Formation energy among crystals that contain niobium

The aim is to identify, among 13 crystals that contain niobium, a crystal whose formation energy is −1.085 eV/atom within 0.100 eV/atom. Calculations with PBEsol in VASP are performed on one candidate at a time.

For each candidate the mean nearest-neighbour distance is known from prior calculations, as set out below.

| candidate | mean nearest-neighbour distance (Å) |
|---|---|
| TaNb2 (cubic Laves) | 2.8304 |
| Ta2Nb3C5 (Immm) | 2.2188 |
| NbFeO4 (Cmmm) | 1.9807 |
| NbAl2 (P6_222) | 2.7142 |
| NbVC (P3m1) | 2.0764 |
| NaNbO3 (cubic perovskite) | 2.1344 |
| HfNbCN (R3m) | 2.2276 |
| Nb15Ga (Pm-3m) | 2.8138 |
| NbRuMo (P3m1) | 2.6867 |
| BaCaScNbO6 (R3) | 2.1036 |
| TaNbAs2 (Imm2) | 2.5993 |
| TiNbS4 (P2_1/c) | 2.3798 |
| Nb4BCO2 (P-3m1) | 2.2050 |

For crystals that contain niobium, the mean nearest-neighbour distance and the formation energy have been found to rise together in most cases, which informs the selection of the next candidate. The first calculation concerns TaNbAs2 and yields a formation energy of −0.674 eV/atom. The value lies above the target. The next candidate is therefore HfNbCN, with a smaller mean nearest-neighbour distance of 2.2276 Å, and its calculation yields −1.269 eV/atom. A linear estimate from the last two results puts the target near a mean nearest-neighbour distance of 2.3425 Å. Of the candidates still available, TiNbS4, at 2.3798 Å, is closest, and its calculation yields −1.105 eV/atom. With this value the search is complete, as this crystal meets the requirement.